**Search for the biaxial strain in the (001) plane that gives Sr2HfTiO6 (Amm2) the wanted band gap**

Here the question is at what biaxial strain in the (001) plane the band gap of Sr2HfTiO6 (Amm2) comes to 2.55 eV within 0.02 eV, and it is answered by PBEsol calculations run in Quantum ESPRESSO 7.5. Runs are restricted to -2, -1, 0, +1 and +2 %.

At -1 %, the initial value is 2.72 eV. With the result too high and no direction yet known, a second calculation at +1 % gives 2.58 eV. Moving in the same direction but further, to +2 %, yields 2.50 eV. Between the adjacent settings +1 % and +2 % the results enclose 2.55 eV without either lying within the tolerance. A linear estimate between them gives about +1.4 %. The closest of the computed results is 2.58 eV, obtained for +1 %.